### Selecting among crystals of space group P-1 by mean nearest-neighbour distance

The aim here is to find which of 15 crystals of space group P-1 has a mean nearest-neighbour distance of 2.025 Å within 0.060 Å, calculating the mean nearest-neighbour distance with SevenNet-0+D3(BJ) in SevenNet 0.13.0 for one candidate at a time.

Known values of the mean atomic mass for all candidates are collected in the following table.

```
candidate       mean atomic mass (u)
SbI3Cl8                           66
Sn3Se4S2                          82
CuSnH12N2O6                       14
Bi3AsO7                           74
PH2C8SF3                          15
Y2TaNbO8                          48
CuSiH12N2O6                       10
Al2SiO5                           20
TaBi3O7                           84
LiAgAu2Br8                        96
LiAgAu2Cl8                        66
LiAgAu2I8                        127
ZrHfCl8                           55
Bi3SbO7                           78
Li3AlMo2As2O14                    28
```

Among crystals of space group P-1, a higher mean atomic mass has mostly gone along with a larger mean nearest-neighbour distance in earlier results, which served as a guide in this search.

For LiAgAu2Br8, the first candidate, the calculated mean nearest-neighbour distance is 2.525 Å.

Since the result lies above the target, the next candidate has a lower mean atomic mass. It is SbI3Cl8, at 66 u, and it gives 2.446 Å.

To bring the value down, the search moves to a lower mean atomic mass and takes Y2TaNbO8 (48 u), which gives 2.027 Å.

This is the crystal that was sought, and the search ends here.